This section searches 12 crystals that contain magnesium for a volume per atom of 14.5 Å³, with a tolerance of 0.6 Å³. The calculations use PET-OMat-S in UPET and proceed candidate by candidate.

For each candidate, the mean atomic mass is known in advance, as listed below.

```
candidate            mean atomic mass (u)
Mg2PbN2 (P-3m1)                     56.76
Mg7CdSi4 (P-43m)                    32.91
MgTiGeO5 (Amm2)                     28.10
Mg2TiSiO6 (R3)                      22.06
YMgGaSnN4 (Pm)                      44.71
MgSn2Pb2Se5 (Imm2)                 107.10
CaMgAsI (Pmm2)                      66.55
MgCdSeS (Cm)                        61.94
MgCu2SiSe4 (I-42m)                  61.92
MgTa2O6 (Cmmm)                      53.58
MgAlPt2 (P2_1)                     110.36
MgZrIr6Si4 (P6/mmm)                115.10
```

For crystals that contain magnesium, previous results link the two properties. A higher mean atomic mass usually comes with a larger volume per atom. This guides the choice.

A first calculation for MgAlPt2 gives a volume per atom of 15.5 Å³.

The next candidate, MgSn2Pb2Se5, has a lower mean atomic mass of 107.10 u, since the last result was too high. It gives 27.5 Å³.

For MgSn2Pb2Se5, the value moved the wrong way. So the mean atomic mass does not decide the matter alone. The search proceeds. Since the value is too high, the next candidate should have a lower mean atomic mass. For Mg2PbN2 (56.76 u), the result is 14.9 Å³.

This meets the target of 14.5 Å³ within the tolerance. The crystal sought has been found after three runs.